# Screening crystals that contain hafnium for a particular Young's modulus

Among 12 crystals that contain hafnium, the search is for a crystal with a Young's modulus of 211.8 GPa, allowing 6.0 GPa. Each candidate's Young's modulus is computed in turn with MACE-MPA-0 in MACE. Earlier calculations provide the volume per atom of each candidate, as listed below.

```
candidate           volume per atom (Å³)
HfNbSiGeO8 (I-4m2)                 11.33
HfSiGeSnO8 (Imm2)                  10.67
HfPtSi2 (Pmn2_1)                   15.50
ZrHfSiB (P4/mmm)                   16.86
Hf2TiSi3O12 (P2)                   16.04
HfNb2VSi8 (Imm2)                   14.79
ZrHfCN (P-6m2)                     12.53
HfTa2NiO8 (P2)                     11.81
La4Hf3TiO14 (R-3m)                 14.01
MgHf2O5 (Cmcm)                     13.57
HfTi2TaO8 (Imm2)                   11.62
KBaHfNbO6 (F-43m)                  14.14
```

Earlier results for crystals that contain hafnium show that those with a larger volume per atom mostly have a lower Young's modulus, and this guides the choice among the candidates.

For HfPtSi2, the first crystal examined, the result is 100.3 GPa.

The result falls short of the target, and the search turns to a smaller volume per atom. The choice is ZrHfCN, at 12.53 Å³, which yields 338.4 GPa.

Linear estimation gives a volume per atom of about 14.11 Å³ for the target. Among the candidates left, KBaHfNbO6 lies nearest at 14.14 Å³, and its result is 244.8 GPa.

The target should lie near a volume per atom of 14.71 Å³, by a straight line through the last two results. HfNb2VSi8 has 14.79 Å³, the nearest value left. The calculation gives 211.7 GPa.

This crystal fulfils the requirement, and no further candidates need to be examined.